The question is at which biaxial strain in the (0001) plane the mean nearest-neighbour distance of Co2Cu (CdI2 type) reaches 2.456 Å, within 0.002 Å, and PET-OMat-S calculations in UPET are used to find it. Only -1.5, 0, +1.5 and +3 % are available as settings for the runs.

Starting at 0 %, the calculation yields 2.444 Å. Because stretching a crystal usually moves its atoms apart, a result that is too low points toward +1.5 %. Running that setting gives 2.456 Å. That is within the tolerance of the target, so the search stops here.